Screening crystals with the hcp structure for elastic constant C33

Among 9 crystals with the hcp structure, one with an elastic constant C33 of 256.6 GPa within 20.0 GPa is sought. Candidates are calculated one after another using PBE in CP2K.

From earlier calculations, the candidates have the following values of volume per atom.

| candidate | volume per atom (Å³) |
|---|---|
| Ir | 14.485 |
| Os | 14.213 |
| Au | 17.889 |
| Fe | 10.257 |
| Pd | 15.536 |
| Hf | 22.619 |
| Sc | 24.702 |
| Re | 14.828 |
| Y | 33.033 |

Among crystals with the hcp structure, a larger volume per atom has in earlier results mostly gone together with a lower elastic constant C33, and the selection follows this relation.

Calculated first, Au has an elastic constant C33 of 191.3 GPa.

As the result falls short of the target, the next candidate has a smaller volume per atom. This is Pd, at 15.536 Å³, which gives 255.2 GPa.

This crystal is therefore the one sought, and the search ends.